Finding the strain along [001] under uniaxial stress that gives MnFeNi2 (Pmmm) a wanted density of states near the Fermi level

Using PBE in VASP 6.6.1, we look for the strain along [001] under uniaxial stress at which the density of states near the Fermi level of MnFeNi2 (Pmmm) comes to 0.858 states/eV per atom, with a tolerance of 0.008 states/eV per atom. Our runs are limited to the settings -3.6, -2.4, -1.2 and 0 %.

The first run, at −1.2 %, gives 0.888 states/eV per atom. The value lies above the target. Since a single run does not tell us the direction, we try −3.6 % next and obtain 1.013 states/eV per atom. Since the last step moves the result away from the target, we turn around and run at 0 %. It yields 0.857 states/eV per atom. Since the value is within the tolerance, the search ends. Interpolation between the runs places the exact value of 0.858 states/eV per atom at about −0.04 %.